The volume per atom of MgCd5S6 (Cm) is calculated at several values of biaxial strain in the (010) plane with PBEsol in VASP, until it reaches 23.56 Å³ to within 0.04 Å³. Runs can be carried out at -3.6, -2.4, -1.2 and 0 %, and nowhere in between.

At 0 %, the first calculation gives 24.40 Å³. At this stage the result is too high. It is known that stretching a crystal usually gives it more volume, so the search moved to -1.2 %, which gave 24.11 Å³. A straight line through the last two runs reaches the target at about -3.5 %. The nearest available setting is -3.6 %, which gives 23.56 Å³. This lies within the tolerance, so the search ends here.

Below is the full set of runs, listed in the order performed.

| strain (%) | volume per atom (Å³) |
|---|---|
| 0 | 24.40 |
| -1.2 | 24.11 |
| -3.6 | 23.56 |